### Selecting one of the films that contain oxygen by ionisation energy

Among 10 films that contain oxygen, one is sought whose ionisation energy equals 6.07 eV to within 0.10 eV. Calculations with PBE in Quantum ESPRESSO are made for a single candidate at a time. The mean nearest-neighbour distance of each candidate is known from earlier calculations and is listed below.

| candidate | crystal structure | film | mean nearest-neighbour distance (Å) |
|---|---|---|---|
| SnSiO4(100) | Pmn2_1 | 7.5 Å | 1.8370 |
| LuScO3(001) | C2/m | 17.6 Å | 2.1085 |
| HfTiO4(001) | P2/c | 7.7 Å | 1.9489 |
| GeSnO4(010) | P2_1/c | 4.7 Å | 1.8868 |
| AlGaO3(100) | C2/m | 20.9 Å | 1.8471 |
| PbSbBrO2(100) | I4mm | 7.9 Å | 2.3420 |
| NaAgO(110) | half-Heusler | 8.1 Å | 2.2223 |
| TaAlO4(010) | Pbcn | 11.4 Å | 1.8464 |
| MgZn2CdO4(010) | Cm | 6.8 Å | 1.9591 |
| Mg3ZnO4(11-20) | R-3m | 4.5 Å | 2.0535 |

The choice is guided by earlier results for films that contain oxygen, in which a larger mean nearest-neighbour distance usually accompanies a lower ionisation energy.

The search starts with SnSiO4(100), which gives 6.48 eV. The result lies above the target. The next choice, GeSnO4(010), has a larger mean nearest-neighbour distance of 1.8868 Å and gives 8.16 eV. The rule of thumb fails for GeSnO4(010), whose result lies further from the target, so the mean nearest-neighbour distance cannot be all that matters. The search continues from here. With the value above the target, a candidate with a larger mean nearest-neighbour distance is needed, and LuScO3(001) (2.1085 Å) gives 6.10 eV. This meets the target of 6.07 eV to within tolerance, and the search among the crystals ends.